This memo records a search for the share of Ti replaced by Hf at which TiO2 (rutile) reaches a lattice parameter a of 4.779 Å, give or take 0.010 Å. All runs use r2SCAN in the unnamed code. I can run the calculation at 0, 25, 50, 75 and 100 % and at no other setting.

The first run, at 0 %, gives 4.597 Å. I began at one end of the available settings. The value was too low, so the only settings left to try were on one side, and I continued with 50 %. It gave 4.722 Å. The straight line through the last two results meets the target at about 73 %. At 75 %, the closest setting, the result is 4.779 Å. That is within tolerance, so I stopped there.